The question is at what pressure the density of states near the Fermi level of InCuO2 (P4mm) equals 0.270 states/eV per atom, give or take 0.003 states/eV per atom. Each run is a TPSS calculation in VASP. All structures had been relaxed with PBE before these calculations. The available settings are 0, 4, 8, 12 and 16 GPa, and no others.

We start at 0 GPa and get 0.366 states/eV per atom. We started at the end of the range, and the result came out too high. That leaves settings on one side only. Next is 8 GPa, which gives 0.269 states/eV per atom.

That is within the tolerance, so the search stops here. For exactly 0.270 states/eV per atom, interpolation between the runs gives roughly 7.92 GPa.